It was to be determined which of 8 point defects in crystals that contain magnesium has a maximum gap near the Fermi level of 2.948 eV within 0.200 eV. Candidates were calculated one after the other using VASP at the HSE06 level. The table below gives the distance to the site's neighbours of each candidate, as obtained in earlier calculations.

| candidate | crystal structure | defect | mean distance to neighbours (Å) |
|---|---|---|---|
| MgSiP2 | I-42d | Sb-doped, cell of 64 atoms | 2.521 |
| Li2Mg2BiAs | P-4m2 | 25% Sn | 2.832 |
| MgAl2O4 | Cmcm | 6.25% S | 2.216 |
| Mg2AlAgS4 | I-42m | Fe-doped, cell of 64 atoms | 2.388 |
| Mg2AlAgTe4 | I-42m | Sb-doped, cell of 40 atoms | 2.778 |
| Mg2C | antifluorite | 6.25% Se | 2.396 |
| MgTe | wurtzite | Co-doped, cell of 48 atoms | 2.671 |
| BaMgF4 | Cmc2_1 | 12.5% Cl | 2.450 |

For point defects in crystals that contain magnesium, it was found earlier that the maximum gap near the Fermi level is mostly smaller where the distance to the site's neighbours is larger. This trend is used in selecting candidates.

MgAl2O4 with 6.25% S was calculated first, yielding a maximum gap near the Fermi level of 5.475 eV. The value exceeds the target. Accordingly, BaMgF4 with 12.5% Cl, whose distance to the site's neighbours is larger at 2.450 Å, was calculated next and yielded 7.427 eV. For BaMgF4 with 12.5% Cl, the deviation from the target increased, in contradiction to the rule of thumb. Factors other than the distance to the site's neighbours must contribute, and further candidates were considered. Since the last result was too high, a candidate with a larger distance to the site's neighbours was taken. For Li2Mg2BiAs with 25% Sn (2.832 Å), 0.504 eV was obtained. A linear estimate from the last two results placed the target at a distance to the site's neighbours of about 2.697 Å. The nearest candidate left was Co-doped MgTe (2.671 Å), which gave 2.850 eV. This crystal meets the tolerance and is recorded as the result of the search, which required four runs.